Searching among crystals that contain zirconium for a target density

Using r2SCAN in VASP 6.6.1, we calculate the density of 11 crystals that contain zirconium one by one until a value of 3.021 g/cm³, within 0.200 g/cm³, is found.

The following table gives the mean atomic mass, which is known for all candidates.

| candidate | mean atomic mass (u) |
|---|---|
| ZrTi3O8 (C222) | 30 |
| Zr2GeO6 (C222) | 39 |
| Zr5Hf3C2N6 (Pm) | 69 |
| ZrTeH2O6 (R-3) | 32 |
| ZrHf2SnS8 (I-42m) | 69 |
| Zr3CN2 (P-3m1) | 52 |
| Zr2HfTiO8 (I-42m) | 45 |
| Ca2ZrO4 (I4/mmm) | 34 |
| ZrHfSiC (R3m) | 77 |
| Zr3HfAl12 (Amm2) | 48 |
| ZrCoBi (half-Heusler) | 120 |

For crystals that contain zirconium, earlier results indicate that the density is mostly higher when the mean atomic mass is higher. The search makes use of this.

1. For ZrCoBi, the first candidate, the density comes out as 10.081 g/cm³.
2. The value exceeds the target, so we turn to a lower mean atomic mass and calculate Zr2GeO6 (39 u), which yields 2.883 g/cm³.

This crystal is therefore the one that was sought, and the search ends after two runs.